# The strain normal to the plane of WMoN2 (P3m1) as a function of biaxial strain in the (10-10) plane

For WMoN2 (P3m1), we want the biaxial strain in the (10-10) plane at which its strain normal to the plane equals −0.9 % within 0.1 %. Runs with PET-OMAD-S in UPET 0.3.1 settle this. Only the settings -1, -0.5, +0.5 and +1 % were available for the calculations.

The search begins at −1 %, with a result of 1.0 %.

The value so far is too high. Since a crystal that is stretched in a plane usually gets thinner across it, the next setting should lie on the side that corrects this, so we try +0.5 %, which gives −0.4 %.

The straight line through the last two points meets the target at roughly +1.04 %. At +1 %, the closest available setting, the result is −0.8 %.

That is close enough to the target of −0.9 %, and the search stops after three runs.